The aim is to find, among 12 crystals that contain magnesium, a crystal whose Debye temperature is 244.75 K within 8.00 K. We use PET-OMat-S+D3(BJ) in UPET and calculate one candidate at a time. Each candidate's mean atomic mass is available in advance, as listed below.

| candidate | structure | mean atomic mass (u) |
|---|---|---|
| LiMg6InO8 | P4/mmm | 24.72 |
| MgZnSe2 | P3m1 | 61.91 |
| MgCd6Hg5Te6S6 | P31m | 110.82 |
| MgAlSbTe | R3m | 75.16 |
| SrCa2MgSi2 | Pmc2_1 | 41.38 |
| CsRbMgSe2 | P-4m2 | 80.12 |
| MgMnSe2 | Cm | 59.30 |
| Mg5PbTe2Se4 | Cm | 74.98 |
| MgPbP2 | I-42d | 73.36 |
| Mg3TeSeS | P3m1 | 51.92 |
| Y4MgZnS8 | F-43m | 50.13 |
| MgGeAs2 | Pna2_1 | 61.69 |

Earlier work on crystals that contain magnesium shows that their Debye temperatures mostly fall as their mean atomic masses grow, so the mean atomic mass of a candidate is a fair guide to its Debye temperature. We start with MgGeAs2, which gives 279.12 K. Since the value is too high, we move to MgZnSe2, which has a higher mean atomic mass (61.91 u). The result is 246.28 K. This crystal meets the target of 244.75 K, so the search stops after two runs.